Goal: among 9 crystals of space group Cm, one with a band gap of 0.241 eV, within 0.060 eV. I run PW91 in GPAW on the candidates one after the other. The structures are not relaxed at this level. I took them from a PBEsol relaxation done beforehand.

The table below gives the mean atomic mass of each candidate, which I already had.

| candidate | mean atomic mass (u) |
|---|---|
| Cd3HgTe4 | 131.03 |
| SrHfTa2O8 | 63.00 |
| ZrHfW2N4O4 | 63.12 |
| AlGa2In2As5 | 77.07 |
| MgSiO3 | 20.08 |
| CaInTlN2 | 77.46 |
| Al5As3P2 | 42.16 |
| ZnCd3HgSe5 | 99.81 |
| AlGa2InS6 | 47.36 |

From what I have seen before for crystals of space group Cm, the band gap tends to fall as the mean atomic mass rises. I pick candidates on that basis.

I started with ZrHfW2N4O4 and got 1.147 eV.

Too high. I moved to ZnCd3HgSe5, whose mean atomic mass is higher (99.81 u), and got 0.287 eV.

That matches 0.241 eV within tolerance, so I have my crystal.